### Selecting by band gap among crystals of space group C2/m

The task is to identify, from 13 crystals of space group C2/m, a crystal whose band gap equals 3.37 eV within 0.10 eV. I proceed candidate by candidate, calculating the band gap with vdW-DF-C09 in SIESTA 5.4.2.

The following table summarises the mean nearest-neighbour distance of each candidate, taken from calculations carried out earlier.

| candidate | mean nearest-neighbour distance (Å) |
|---|---|
| MgCdH4O4 | 1.23 |
| YNbO4 | 1.97 |
| ZrHf2Se2S4 | 2.56 |
| FePS3 | 2.14 |
| Si3GeO8 | 1.79 |
| FePTe3 | 2.49 |
| CdSn3O4 | 2.22 |
| Sr2HfTiO6 | 2.09 |
| Sr2HfRuO6 | 2.10 |
| Ba2LaNbO6 | 2.18 |
| MnBr2 | 2.66 |
| CoNi3Si8 | 2.32 |
| Zr2Al2O7 | 1.83 |

For crystals of space group C2/m, previous results indicate that the band gap is mostly smaller when the mean nearest-neighbour distance is larger. This tells me which candidate to take next.

I began with CdSn3O4, for which the band gap comes out as 0.66 eV.

The result is below the target. Moving to a smaller mean nearest-neighbour distance, I took Si3GeO8, at 1.79 Å, which gives 3.38 eV.

I stop here, since this crystal meets the target of 3.37 eV.